**Setting the mean nearest-neighbour distance of W2MoO9 (Cmmm) by way of the share of O replaced by S**

The target for W2MoO9 (Cmmm) is a mean nearest-neighbour distance of 2.1114 Å, within 0.0200 Å. The setting to find is the share of O replaced by S, and PET-OMAD-S calculations in UPET are used for it. Only a fixed set of settings can be run here: 0, 33.3, 66.7, 88.9 and 100 %.

The first run, at 33.3 %, gives 2.0069 Å. That is too low. One run alone does not tell which way to go, so the next is at 88.9 %. It gives 2.2677 Å.

Going by a straight line through the last two results, the target should be near 56 %. At 66.7 %, the nearest setting, we get 2.1161 Å. That matches 2.1114 Å within the tolerance, so no more runs are needed.